**Search for a given maximum atomic spin moment among films that contain nickel**

This entry seeks, among 10 films that contain nickel, one with a maximum atomic spin moment of 2.880 μB, within 0.060 μB. The maximum atomic spin moment is calculated for one candidate at a time with vdW-DF in SIESTA. Structural relaxation preceded these calculations and was done with PBEsol. Below, the density of states near the Fermi level of each candidate is given as found in earlier calculations.

| candidate | crystal structure | film | DOS within 0.2 eV of the Fermi level (states/eV per atom) |
|---|---|---|---|
| Al2FeNi3(110) | – | 12 Å, Fe at the surface | 0.65 |
| CoNiB(110) | Fmmm | 7.1 Å | 0.98 |
| CoNi2(0001) | CdI2 type | 12.0 Å | 1.27 |
| AlFeNi2(110) | – | 8 Å, Fe at the surface | 0.89 |
| CoNiRu(010) | P2_1/m | 5.1 Å | 1.63 |
| FeNi(110) | P4/mmm | 10.5 Å | 0.88 |
| CoNi6(100) | C2/m | 9.9 Å | 1.41 |
| Fe3Co2Ni(110) | P4/mmm | 8.0 Å | 0.70 |
| MnNi3(311) | Cu3Au type | 5.3 Å | 1.25 |
| Fe3Ni(111) | Cu3Au type | 6.0 Å | 1.10 |

Among films that contain nickel, a higher density of states near the Fermi level has mostly gone with a smaller maximum atomic spin moment in earlier results, and the search uses this to choose.

The first candidate is CoNi6(100), with a maximum atomic spin moment of 1.663 μB. With the result too low, CoNiB(110) is chosen for its lower density of states near the Fermi level of 0.98 states/eV per atom. It returns 1.177 μB. Against expectation, the result for CoNiB(110) moves away from the target, so density of states near the Fermi level is not the only influence. With the result too low, Al2FeNi3(110) is chosen for its lower density of states near the Fermi level of 0.65 states/eV per atom. It returns 3.056 μB. On a straight line through the previous two results, the target falls at a density of states near the Fermi level of about 0.68 states/eV per atom. Next is Fe3Co2Ni(110) (0.70 states/eV per atom), giving 2.898 μB. With this result, the crystal sought has been found, and the search stops after four runs.